Our question: at what biaxial strain in the (001) plane does the minimum direct gap of HfSiO4 (I4_1/amd) reach 5.51 eV, within 0.02 eV? We answer it with PBEsol calculations in CP2K 2026.2. A note on structures. These were relaxed with r2SCAN before the calculations here. The available settings are 0, +1, +2 and +3 %. No values in between can be computed here.

We begin with a run at 0 %. It returns 5.78 eV. We started at the extreme setting. The value was too high. So we can only move in one direction, and +1 % comes next. It gives 5.65 eV.

Fit a straight line to the last two points. The target falls at roughly +2.1 %. So we run at +2 %, the nearest setting. We get 5.51 eV. That is within the tolerance, so the search ends.